At which strain along [0001] under uniaxial stress does the maximum zone-centre phonon frequency without LO shift of SiO2 (P3_221) reach 1132.9 cm⁻¹, within 0.6 cm⁻¹? Calculations with PBE in VASP answer this. We are restricted to runs at -3.6, -2.4, -1.2 and 0 %.

We start at 0 %. The result is 1137.5 cm⁻¹. Next comes −2.4 %, which gives 1131.1 cm⁻¹. It is chosen because the first run, made at the extreme setting, gave a value that was too high, so only settings on the opposite side are left to try. A straight line through the last two runs reaches the target at about −1.7 %. The nearest available setting is −1.2 %, which gives 1134.3 cm⁻¹. The settings −2.4 % and −1.2 % are neighbours, and the target of 1132.9 cm⁻¹ lies between their results, but neither result is within the tolerance. The closer of the two is −1.2 %, with 1134.3 cm⁻¹. A straight line between the two results reaches the target at about −1.7 %.